**Screening of crystals of space group Cm for a target volume per atom**

This section searches 12 crystals of space group Cm for a volume per atom of 11.784 Å³, within 0.700 Å³. Calculations are done individually with CP2K, using PBE. For all candidates the mean atomic mass is available in advance:

```
candidate     mean atomic mass (u)
Al2InSb2As                    81.2
MgH4BrClO2                    19.5
Ta5WN3                       125.6
Al5GaSb2As4                   62.3
TiWSnTe6                     124.0
Ge2BiSbTeSe4                 102.2
Al4Ru3                        58.7
AlGa3AsN3                     44.1
WMoN3F3                       47.4
ScAlGa4N6                     36.2
Si3SnPbC3                     55.8
CaHf2ZnO4F4                   50.2
```

For crystals of space group Cm, earlier results indicate that a higher mean atomic mass mostly goes with a larger volume per atom. The next candidate is chosen on this basis.

Starting with AlGa3AsN3, the result is 14.134 Å³.

Too high. Moving to a lower mean atomic mass, the next run is ScAlGa4N6 (mean atomic mass 36.2 u), with a result of 12.136 Å³.

This crystal is the one sought, and the search ends.